Of 16 films with (11-20) faces, one with a surface energy of 1.2 J/m², within 0.1 J/m², is sought. Each candidate is calculated in turn with PBE in the unnamed plane-wave code. The table lists the mean nearest-neighbour distance of each candidate as obtained in earlier calculations.

| candidate | crystal structure | film | mean nearest-neighbour distance (Å) |
|---|---|---|---|
| VSiC2(11-20) | P3m1 | 7.8 Å | 1.864 |
| Nb3CN2(11-20) | P-6m2 | 4.5 Å | 2.106 |
| LiGaTe2(11-20) | R3m | 19.8 Å | 2.607 |
| AlInAs2(11-20) | R3m | 6.3 Å | 2.515 |
| In2CN(11-20) | R-3m | 10.0 Å | 2.315 |
| LuYSe2F2(11-20) | R-3m | 6.1 Å | 2.456 |
| Cu2TeSe(11-20) | P-6m2 | 8.1 Å | 2.496 |
| AuPdSn2(11-20) | P-3m1 | 8.5 Å | 2.747 |
| EuGdO2(11-20) | R3m | 7.7 Å | 2.218 |
| Ti4Al2CN(11-20) | P-3m1 | 7.6 Å | 2.215 |
| Ge2Sn3C(11-20) | P3m1 | 8.3 Å | 2.431 |
| AlIn4Sb3As2(11-20) | R3m | 4.5 Å | 2.662 |
| SiGe2Pb(11-20) | R3m | 6.3 Å | 2.484 |
| CuAu(11-20) | WC type | 7.1 Å | 2.586 |
| AlGaBAs3(11-20) | P3m1 | 7.7 Å | 2.260 |
| Co2Ni3Cu2(11-20) | R3m | 3.7 Å | 2.373 |

Among films with (11-20) faces, a larger mean nearest-neighbour distance has mostly gone with a lower surface energy in earlier results. The choice of candidate follows this trend.

Starting with AlInAs2(11-20), the surface energy comes out as 0.6 J/m².

Too low. Next candidate, smaller in mean nearest-neighbour distance: In2CN(11-20) (2.315 Å), with 1.2 J/m².

The target is 1.2 J/m², and this crystal meets it. Total: two runs.